We seek the pressure at which the lattice parameter b of Sr2Tl2PN (Pmmm) equals 4.960 Å to within 0.004 Å. The calculations use r2SCAN as implemented in VASP 6.6.1. Runs are limited to 0, 0.5, 1 and 2 GPa, and no intermediate settings are available.

At 0 GPa, the starting point, the result is 4.987 Å. Physically, pressure usually shortens the lattice parameters. As the value so far is too high, the next run was made with 1 GPa, which yields 4.950 Å. From the last two runs, a linear estimate puts the target at roughly 0.73 GPa. The run at 0.5 GPa, the nearest available setting, gives 4.968 Å. None of the available settings gives a result within the tolerance of the target value. The target, 4.960 Å, lies between the results for 0.5 GPa and 1 GPa, which are adjacent settings. The closest result is 4.968 Å, for 0.5 GPa, and a straight line between the two results meets the target at about 0.72 GPa.

The following table collects all of these runs in the sequence in which they were performed.

| pressure (GPa) | b (Å) |
|---|---|
| 0 | 4.987 |
| 1 | 4.950 |
| 0.5 | 4.968 |